This report tracks a search among 10 crystals that contain silver for a density of 6.125 g/cm³ within 0.300 g/cm³, using r2SCAN in the unnamed plane-wave code, one candidate per run.

The candidates and their known mean atomic masses are listed below.

```
candidate	structure	mean atomic mass (u)
Ag7AuSn	Imm2	119
ScAgSn	P-62m	91
CuAg5Sn6	P-3m1	110
Cs2InAgBr3Cl3	Cmmm	83
CaAg	CsCl type	74
AgC6	P6/mmm	26
Ag2Au	C2/c	138
LiTa2AgSe6	R3	95
Ag2HgGeSe2S2	Fmm2	89
AgAuPd2Sn	P3m1	127
```

Earlier results show that for crystals that contain silver the mean atomic mass and the density mostly rise together: a higher mean atomic mass, a higher density. The choice follows this rule.

Run 1, CuAg5Sn6: 8.150 g/cm³. The result is above the target, so the next candidate has a lower mean atomic mass. ScAgSn, at 91 u, gives 7.055 g/cm³. A linear estimate from the last two results places the target near a mean atomic mass of 75 u. The closest remaining candidate is CaAg, at 74 u, which gives 4.907 g/cm³. A straight line through the last two results puts the target at a mean atomic mass of about 84 u. Of the remaining candidates, Cs2InAgBr3Cl3 comes nearest (83 u) and gives 4.298 g/cm³. Contrary to the rule of thumb, Cs2InAgBr3Cl3 moved the result away from the target. Mean atomic mass alone does not decide it, and we go on. Since the value is too low, we pick Ag2HgGeSe2S2, whose mean atomic mass is higher at 89 u. The result is 5.943 g/cm³. That matches the target of 6.125 g/cm³, so this crystal is the one sought. The search ends after five runs.